Finding the thickness of a film with (11-20) faces that gives VN (WC type) the wanted surface energy

At what thickness of a film with (11-20) faces does the surface energy of VN (WC type) come to 2.845 J/m², within 0.010 J/m²? This is settled by calculations with SevenNet using SevenNet-l3i5. Calculations are available only at 5.4, 6.8, 8.1 and 9.5 Å, so the answer has to be drawn from these settings.

A calculation at 6.8 Å provides the starting value of 2.974 J/m².

The result exceeds the target, but one run alone does not reveal which way to move, so a further calculation at 8.1 Å follows and gives 3.036 J/m².

As the previous step moved away from the target, the search turns to the opposite side, at 5.4 Å, where the result is 2.842 J/m².

The result is therefore close enough to the target, and the search concluded after three runs.